Our question: among 13 crystals with the fluorite structure, which one has a maximum zone-centre phonon frequency without LO shift of 86 cm⁻¹, to within 20 cm⁻¹? Each candidate is calculated separately with PET-OMat-S in UPET 0.3.1.

Here is the mean nearest-neighbour distance for each candidate, as found in earlier calculations.

| candidate | mean nearest-neighbour distance (Å) |
|---|---|
| RuSi2 | 2.459 |
| CoSi2 | 2.320 |
| AgSn2 | 2.941 |
| SiGe2 | 2.666 |
| BaF2 | 2.720 |
| CaF2 | 2.389 |
| NiSi2 | 2.351 |
| AuSn2 | 2.939 |
| TaAl2 | 2.718 |
| NiW2 | 2.497 |
| NbH2 | 1.983 |
| SrF2 | 2.540 |
| HfO2 | 2.196 |

Earlier results tell us something helpful about crystals with the fluorite structure: those with a larger mean nearest-neighbour distance mostly have a lower maximum zone-centre phonon frequency without LO shift. We let this guide the search.

Starting with RuSi2, we get a maximum zone-centre phonon frequency without LO shift of 290 cm⁻¹.

Too high. The next candidate should have a larger mean nearest-neighbour distance, so we take SiGe2, at 2.666 Å, and get 215 cm⁻¹.

We are above the target, so we go to BaF2, whose mean nearest-neighbour distance of 2.720 Å is larger. This gives 236 cm⁻¹.

The rule of thumb did not hold for BaF2, whose result moved away from the target. Other things besides the mean nearest-neighbour distance play a role, so the search goes on. To bring the value down toward the target, we try AuSn2, with a larger mean nearest-neighbour distance of 2.939 Å. The result is 94 cm⁻¹.

This is within the tolerance of the target, so this crystal is the one we were looking for.